# Among crystals of space group Cmmm, a crystal with the wanted Debye temperature

Which of 12 crystals of space group Cmmm has a Debye temperature of 592 K, within 10 K? The Debye temperature is calculated with SevenNet-l3i5 in SevenNet 0.13.0, one candidate at a time. The table below gives the known mean atomic mass of each candidate.

```
candidate   mean atomic mass (u)
SiGeO4                      27.5
Zn2SeO                      56.4
ZrHfN                       94.6
LuMgScGe2                   77.9
Y3TaO7                      50.9
Ba3Zr2SnO9                  57.1
AlCu2Pt                     87.3
TiMnGa2                     60.6
Hf2AlB2                     81.1
Hf2SiGeO8                   48.8
Ba2SrSn3O9                  57.5
Ta3NbC4                     85.5
```

Since earlier results for crystals of space group Cmmm show that those with a higher mean atomic mass mostly have a lower Debye temperature, the mean atomic mass of each candidate offered a guide to where its Debye temperature would lie.

The first candidate is Ba3Zr2SnO9, and its Debye temperature comes out as 502 K. This is too low, so a crystal with a lower mean atomic mass is next: Hf2SiGeO8, whose mean atomic mass is 48.8 u. It gives 595 K. This crystal is the one that was looked for, and the search ends after two runs.